## Using the biaxial strain in the (001) plane to bring the density of AuBr (I4_1/amd) to a chosen value

What we set out to find was the biaxial strain in the (001) plane that brought the density of AuBr (I4_1/amd) to 8.06 g/cm³ within 0.02 g/cm³, using PBE+D3(BJ) calculations in VASP 6.6.1. Only the settings -1.5, 0, +1.5 and +3 % are admissible for the calculations.

Our first try was at 0 %, which came out at 8.21 g/cm³.

At this point the value was too high. We knew that stretching a crystal usually lowers its density, so we moved to +3 %, which gave 7.91 g/cm³.

The linear estimate from the last two runs put the target at about +1.5 %, so we went to +1.5 %, the nearest available setting. That gave 8.06 g/cm³.

This was close enough to 8.06 g/cm³, so no further runs were needed.

All of the runs from above are collected in the table below, first to last.

| strain (%) | density (g/cm³) |
|---|---|
| 0 | 8.21 |
| 3 | 7.91 |
| 1.5 | 8.06 |